The strain along [1-100] under uniaxial stress at which the maximum zone-centre phonon frequency without LO shift of TiSiC2 (P6_3mc) reaches 792.2 cm⁻¹, within 0.9 cm⁻¹, was determined by calculations with PBE in Quantum ESPRESSO. No runs can be made at settings other than -4.5, -3, -1.5 and 0 %.

First, a run at 0 % was made, giving 781.8 cm⁻¹. Since the first run already used an extreme setting and its value came out too low, the search could only continue in one direction. The next run was made at -1.5 %, which gave 785.4 cm⁻¹. A straight line through the last two runs reaches the target at about -4.3 %. The nearest available setting, -4.5 %, was run next and gave 794.0 cm⁻¹. As the target is bracketed by the runs at -4.5 % and -1.5 %, a run at -3 %, between them, followed and gave 789.5 cm⁻¹. Neither -4.5 % nor -3 % gives a result within the tolerance, although the target of 792.2 cm⁻¹ lies between their results and no available setting lies between them. The closest value, 794.0 cm⁻¹, was obtained with -4.5 %. The target would be reached at about -3.9 % on a straight line between the two.